Which of 11 crystals of four elements had a formation energy of -1.760 eV/atom, within 0.070 eV/atom? To find out, we calculated the formation energy of one candidate at a time, using PBEsol in VASP. For each candidate, the mean nearest-neighbour distance was available from earlier calculations, and we gathered these values into the table below.

```
candidate    structure  mean nearest-neighbour distance (Å)
MnGa2Pt4Re        R-3m                               2.5864
LaMgTiO4          I4mm                               1.9215
Hf2TaNbB8         Pmmm                               2.0152
FeNi3Pd3Pt       P-4m2                               2.5556
HfTi2SiS8         Pmma                               2.3585
SrScFe4Ge4        C2/m                               2.4477
ZnGa4CdSe8          C2                               2.4196
K2SI3Br3           R3m                               2.8239
TiMnCo2O6           R3                               1.8884
NiCu2Ag3Sn2       Pmm2                               2.7028
Ti6TaNbSi8        Pmm2                               2.5867
```

Our choice was guided by earlier results for crystals of four elements. In those, a larger mean nearest-neighbour distance had mostly come with a higher formation energy.

The first candidate was K2SI3Br3, and its formation energy came out as -0.856 eV/atom. The last value was too high, so we looked for a smaller mean nearest-neighbour distance. With 2.4477 Å, SrScFe4Ge4 fit, and it gave -0.350 eV/atom. The result for SrScFe4Ge4 moved away from the target, against the rule of thumb. So the mean nearest-neighbour distance was not all that mattered. We continued the search. We were above the target. Following the rule of thumb, we tried TiMnCo2O6, whose mean nearest-neighbour distance of 1.8884 Å is smaller. The result was -1.807 eV/atom. Since this matched the target of -1.760 eV/atom closely enough, we had found the crystal we wanted.